Target: a Young's modulus of 78 GPa, within 5 GPa, among 11 crystals with the half-Heusler structure. Each candidate is calculated in turn with PET-OMat-S in UPET 0.3.1. Earlier calculations give the formation energy of each candidate, listed below.

| candidate | formation energy (eV/atom) |
|---|---|
| CuPtIr | 0.557 |
| ZrPdGe | -0.779 |
| LiHgAs | -0.307 |
| VIrSi | -0.603 |
| InAgAu | -0.105 |
| PdRuGe | -0.134 |
| TmNiP | -0.979 |
| YbNiSb | -0.906 |
| VNiSi | -0.356 |
| HfPtSi | -1.016 |
| LuPdSb | -1.075 |

Earlier results for crystals with the half-Heusler structure show that those with a higher formation energy mostly have a lower Young's modulus, which guides the choice.

The first candidate is PdRuGe, with a Young's modulus of 146 GPa. Since the value exceeds the target, CuPtIr follows, with a higher formation energy (0.557 eV/atom) and a result of 76 GPa. The result is within tolerance, and the search ends with this crystal after two runs.